Identifying a crystal among crystals of space group P3m1 with a required effective hole mass

This brief records a search among 11 crystals of space group P3m1 for an effective hole mass of 0.62 mₑ (tolerance 0.02 mₑ). Each candidate is calculated in turn with GPAW 26.7.0 at the WC level. The structures used here are those obtained from an earlier relaxation with PBEsol. Values of the minimum direct gap, known from earlier calculations, are listed for all candidates below.

```
candidate   minimum direct gap (eV)
Al2GaAs3                        1.1
AlGa3P4                         1.5
Cd2HgS3                         0.3
Si7GeC8                         3.3
Mg3Cd3SeS5                      1.6
ZnPb2Se3                        1.2
Ga3AlN4                         2.4
Al2GaSb3                        0.5
Al2GaP3                         2.0
MgZn2Te3                        1.3
Si7SnC8                         2.4
```

Previous calculations on crystals of space group P3m1 show that a larger effective hole mass is mostly found together with a larger minimum direct gap. The next candidate is chosen with this in mind.

The first result, for Mg3Cd3SeS5, is 0.52 mₑ.

The result is too low, so a crystal with a larger minimum direct gap is taken next: Al2GaP3, with a minimum direct gap of 2.0 eV. It gives 0.28 mₑ.

Against expectation, Al2GaP3 gives a value further from the target. Minimum direct gap evidently does not decide the outcome alone, and the search proceeds. Since the value falls short of the target, the next candidate has a larger minimum direct gap. This is Si7GeC8 (3.3 eV), which yields 0.63 mₑ.

With this result inside the tolerance, the crystal is identified and the search stops.